The target is an ionisation energy of 6.905 eV for PbI2 (single layer), with a tolerance of 0.006 eV. The setting varied is the biaxial strain in its plane. Each run uses HSE06@PBE in GPAW. All calculations start from structures that r2SCAN had already relaxed. Calculations could be carried out at -1, -0.5, 0, +0.5 and +1 % and at no other settings.

The first run, at −0.5 %, gives 6.848 eV. The target is higher than this. A second point at −1 % is taken to find the direction. It returns 6.818 eV. A straight line through the last two runs reaches the target at about +0.45 %. The nearest available setting is +0.5 %. It gives 6.903 eV. The result is within the tolerance. No further runs are needed.

For reference, every run from this screening is given below. The rows follow the order of execution.

| strain (%) | ionisation energy (eV) |
|---|---|
| −0.5 | 6.848 |
| −1 | 6.818 |
| 0.5 | 6.903 |